# Screening films with (10-10) faces for a specified electron affinity

This section searches 13 films with (10-10) faces for an electron affinity of 2.747 eV, with a tolerance of 0.090 eV. We compute the electron affinity of one candidate after another with r2SCAN in VASP 6.6.1. Before these calculations, we relax the crystal structures with PBE.

Previous calculations provide the band gap of all candidates, and the following table summarizes them.

| candidate | crystal structure | film | band gap (eV) |
|---|---|---|---|
| HfTa2O6(10-10) | P-3m1 | 6.3 Å | 0.19 |
| ZnO(10-10) | wurtzite | 5.7 Å | 1.67 |
| Rb2SnF6(10-10) | P-3m1 | 10.7 Å | 6.22 |
| Sc2AlN3(10-10) | P-3m1 | 10.8 Å | 1.16 |
| AlP(10-10) | wurtzite | 10.1 Å | 2.17 |
| TiTl2As2S6(10-10) | P-3 | 11.4 Å | 1.22 |
| ZnS(10-10) | – | 13 Å, S at the surface | 2.69 |
| CdS(10-10) | wurtzite | 10.9 Å | 1.82 |
| BN(10-10) | wurtzite | 19.9 Å | 4.33 |
| CdSe(10-10) | wurtzite | 15.2 Å | 1.38 |
| Li3Al2GaO6(10-10) | P31m | 4.6 Å | 2.78 |
| Zn3TeSe2(10-10) | – | 10 Å, Te at the surface | 1.51 |
| AlN(10-10) | wurtzite | 10.8 Å | 3.11 |

The choice of the next candidate follows a trend seen in earlier results for films with (10-10) faces: a larger band gap mostly comes with a smaller electron affinity. A first calculation, for ZnS(10-10), returns 3.589 eV. This result is too high, so we turn to a crystal with a larger band gap: AlN(10-10), whose band gap is 3.11 eV. It gives 2.738 eV. With this crystal the search reaches its goal. It takes two runs in all.